# Selection of a crystal from crystals of three elements by its volume per atom

Among 10 crystals of three elements, one with a volume per atom of 21.3 Å³ is sought. The tolerance is 0.9 Å³. Calculations use PET-OMat-S+D3(BJ) in UPET and cover one candidate per run.

The candidates and their known mean atomic masses are as follows.

<table>
<tr><th>candidate</th><th>mean atomic mass (u)</th></tr>
<tr><td>BiSbSe3 (C2/m)</td><td>113.53</td></tr>
<tr><td>In4Sb3As (P-43m)</td><td>112.44</td></tr>
<tr><td>GaInTe2 (P-3m1)</td><td>109.94</td></tr>
<tr><td>Zr4HfO10 (I4/m)</td><td>46.89</td></tr>
<tr><td>TiSnS4 (Imma)</td><td>49.14</td></tr>
<tr><td>B6PN5 (P-6m2)</td><td>13.82</td></tr>
<tr><td>Si3Ge3N8 (Imm2)</td><td>29.59</td></tr>
<tr><td>NaNbO3 (R3c)</td><td>32.78</td></tr>
<tr><td>Ba3SrS6 (Imm2)</td><td>69.20</td></tr>
<tr><td>ScInN2 (C2)</td><td>46.95</td></tr>
</table>

Among crystals of three elements, a higher mean atomic mass mostly goes with a larger volume per atom. Earlier results show this. The search uses it as a guide.

The search starts with NaNbO3. The calculated volume per atom is 12.2 Å³. Since the value is too low, Ba3SrS6 follows. Its mean atomic mass of 69.20 u is higher. The calculation gives 27.4 Å³. Linear estimate: mean atomic mass of about 54.58 u. Nearest remaining candidate: TiSnS4, at 49.14 u. Result: 21.0 Å³. This crystal is the one sought. The search ends after three runs.